Si3SnO8 (C2): adjusting share of Si replaced by Ge to obtain a required mean nearest-neighbour distance

The mean nearest-neighbour distance of Si3SnO8 (C2) is to be brought to 1.72 Å, within 0.01 Å, by adjusting the share of Si replaced by Ge. All runs use PBEsol in the unnamed plane-wave code. Results can be obtained at 0, 33.3, 66.7 and 100 %. Intermediate or additional settings are not available.

The first run, at 100 %, gives 1.77 Å.

An extreme setting was used for the first run, and the resulting value exceeded the target. The remaining settings all lie on one side of it. Of these, 66.7 % came next and gave 1.72 Å.

This lies within the tolerance, and the search ends here.